The goal is a volume per atom of 11.671 Å³ for TiSiC2 (R3m), with a tolerance of 0.020 Å³. We vary the biaxial strain in the (0001) plane and calculate each case with MACE-MPA-0 in MACE. Only a fixed set of settings can be run: -0.75, 0, +0.75 and +1.5 %.

Our first run is at 0 %. It yields 11.786 Å³. Here the result is too high. Since stretching a crystal usually gives it more volume, we can tell where to look rather than guess. The next run uses −0.75 %, and it yields 11.676 Å³. The result lies within the tolerance, so no further runs are needed.